## Tuning the mean nearest-neighbour distance of CdTe (zinc blende) by pressure

At which pressure does the mean nearest-neighbour distance of CdTe (zinc blende) equal 2.74 Å, within 0.01 Å? The question is answered by PBEsol calculations in Quantum ESPRESSO 7.5. Calculations can be carried out only at the following settings: 0, 1, 2 and 4 GPa.

The search begins at 0 GPa, where the result is 2.82 Å. At this stage the result was too high. It is known that pressure usually brings the atoms closer together. Accordingly, the search moved to 1 GPa, where the calculated value was 2.79 Å. The straight line through the two most recent points crosses the target at about 2.7 GPa. A run at 2 GPa, the nearest available setting, gives 2.78 Å. The previous step fell short of the target in the correct direction. A run further on, at 4 GPa, yields 2.74 Å. This result lies within the tolerance, and the search ended.

In order of execution, the runs were as follows.

```
pressure (GPa)  mean nearest-neighbour distance (Å)
0                                              2.82
1                                              2.79
2                                              2.78
4                                              2.74
```